### A crystal with a given elastic constant C11 among crystals of space group I4mm

We search 9 crystals of space group I4mm for an elastic constant C11 of 111 GPa, within 8 GPa. Each candidate is calculated in turn with PET-OMat-S in UPET. Earlier calculations provide the mean nearest-neighbour distance for all candidates. They are listed here.

```
candidate	mean nearest-neighbour distance (Å)
CoNiCu	2.459
Fe2Co2Au3	2.608
Cu2Au2SnSb	2.720
SrGaNi2Si	2.502
HfTiNbN3	2.155
SrPtSi3	2.606
BaZn3Ga	2.803
LaNi2SiSn	2.532
Co3NiRu	2.441
```

Earlier results for crystals of space group I4mm show that those with a larger mean nearest-neighbour distance mostly have a lower elastic constant C11. This guides the choice.

A first calculation on LaNi2SiSn gives 151 GPa. Too high. Next is Fe2Co2Au3, whose mean nearest-neighbour distance is larger at 2.608 Å. The result is 188 GPa. For Fe2Co2Au3, the value moved the wrong way. The mean nearest-neighbour distance is therefore not the only factor. The search goes on. To bring the value down, a crystal with a larger mean nearest-neighbour distance is chosen. This is Cu2Au2SnSb (2.720 Å), which gives 115 GPa. That is within the tolerance, so this crystal is the one sought. The search took three runs.